A series of LAK calculations in VASP was undertaken to establish the pressure at which the volume per atom of LaYAl2O6 (Imm2) lies within 0.030 Å³ of 10.548 Å³. The runs are restricted to 0, 3, 6, 9 and 12 GPa, and no other settings are available.

The initial run was made at 0 GPa and produced 10.767 Å³. The value obtained so far is too high. Since pressure lowers the volume per atom, the next run was made at 6 GPa, which gives 10.467 Å³. On a straight-line estimate through the last two results, the target lies at about 4.4 GPa. The next run was therefore made at 3 GPa, the nearest possible setting, and gave 10.610 Å³. Although the target of 10.548 Å³ lies between the results of the neighbouring settings 3 GPa and 6 GPa, neither result is within the tolerance, and the search concludes here. The closest is 3 GPa, with 10.610 Å³. A linear estimate between the two results puts the target near 4.3 GPa.